Choosing from bismuth-doped crystals on the basis of change in volume per atom

Among 8 bismuth-doped crystals, one is sought whose change in volume per atom lies within 0.07 % of 2.88 %. The change in volume per atom is obtained candidate by candidate from r2SCAN calculations in VASP 6.6.1. The table below lists the distance to the site's neighbours for each candidate, taken from earlier calculations.

| candidate | crystal structure | defect | mean distance to neighbours (Å) |
|---|---|---|---|
| MnRh2O4 | spinel | Bi-doped, cell of 28 atoms | 2.22 |
| SnPb3Te3Se | P4/mmm | Bi-doped, cell of 32 atoms | 3.21 |
| Si | Cmcm | Bi-doped, cell of 60 atoms | 2.66 |
| ZrHfN2 | P-3m1 | Bi-doped, cell of 32 atoms | 2.46 |
| Pt | fcc | Bi-doped, cell of 27 atoms | 2.83 |
| WO3 | P-42_1m | Bi-doped, cell of 32 atoms | 2.04 |
| SiGeSn | P3m1 | Bi-doped, cell of 36 atoms | 2.76 |
| HfTa2Nb4N7 | C2/m | Bi-doped, cell of 42 atoms | 2.36 |

Earlier results for bismuth-doped crystals show that those with a larger distance to the site's neighbours mostly have a smaller change in volume per atom. This guides the choice of candidate.

The search begins with Bi-doped SnPb3Te3Se, which gives 0.46 %. The value lies below the target, so Bi-doped HfTa2Nb4N7, whose distance to the site's neighbours of 2.36 Å is smaller, is calculated next, giving 2.87 %. This crystal meets the target within the tolerance and is the one sought, found after two runs.